Goal: find which of 10 crystals that contain indium has a band gap of 3.285 eV, within 0.050 eV. We calculate the band gap one candidate at a time with r2SCAN in the unnamed code. We take structures that were relaxed beforehand with LDA, not with the method of these calculations. Each candidate comes with a known mean atomic mass, as follows:

```
candidate,structure,mean atomic mass (u)
In2PN,R3m,68.66
Al2InBSb4,R3m,83.33
In2S3,R-3,65.16
Y2ScInN4,R-3m,49.20
Ga2In2Sb3F3,R3,79.14
AlInO3,R3c,37.96
Ga2In2P3F3,R3,51.90
In4As3N,R3m,87.26
In2CdSiO6,I4/m,46.61
InBiSO2,I4mm,77.57
```

The choice follows a trend from earlier results: in crystals that contain indium, the mean atomic mass and band gap mostly move in opposite directions, so a higher mean atomic mass points to a smaller band gap.

1. First candidate: In2S3. Its band gap comes out at 1.268 eV.
2. The result lies below the target. Next is AlInO3, whose mean atomic mass is lower (37.96 u), and it yields 3.319 eV.

This crystal fits 3.285 eV, so the search closes after two runs.